The 11 films with (100) faces that contain germanium considered here are calculated one at a time with r2SCAN in the unnamed plane-wave code, until one gives a work function of 4.69 eV within 0.04 eV. The following table gives, for each candidate, the mean nearest-neighbour distance as found in earlier calculations.

<table>
<tr><th>candidate</th><th>crystal structure</th><th>film</th><th>mean nearest-neighbour distance (Å)</th></tr>
<tr><td>VMo3Si2Ge2(100)</td><td>–</td><td>10 Å, V at the surface</td><td>2.487</td></tr>
<tr><td>V2CoRuGe2(100)</td><td>Pmn2_1</td><td>7.6 Å</td><td>2.313</td></tr>
<tr><td>NiPtGe(100)</td><td>Pmmn</td><td>5.6 Å</td><td>2.344</td></tr>
<tr><td>Ti2MoGe2(100)</td><td>P4/mbm</td><td>13.2 Å</td><td>2.560</td></tr>
<tr><td>VNi4Si2Ge(100)</td><td>–</td><td>9 Å, V at the surface</td><td>2.316</td></tr>
<tr><td>LaIrGe3(100)</td><td>I4mm</td><td>6.7 Å</td><td>2.577</td></tr>
<tr><td>Y2NiCuGe(100)</td><td>–</td><td>8 Å, Cu at the surface</td><td>2.591</td></tr>
<tr><td>TiGe2(100)</td><td>Fddd</td><td>6.2 Å</td><td>2.539</td></tr>
<tr><td>GeSn2C(100)</td><td>Pmn2_1</td><td>5.8 Å</td><td>2.292</td></tr>
<tr><td>BaIrGe(100)</td><td>P4/nmm</td><td>8.4 Å</td><td>2.663</td></tr>
<tr><td>V2CoRhGe2(100)</td><td>Pmn2_1</td><td>3.7 Å</td><td>2.334</td></tr>
</table>

Among films with (100) faces that contain germanium, a larger mean nearest-neighbour distance has mostly gone with a smaller work function in earlier results, and the choice is guided by this.

For Y2NiCuGe(100), the first candidate, the work function comes out at 3.70 eV.

The result falls short of the target. The next candidate is therefore V2CoRhGe2(100), whose mean nearest-neighbour distance is smaller at 2.334 Å, and it yields 4.66 eV.

That result is within the tolerance, and this crystal is therefore the one sought.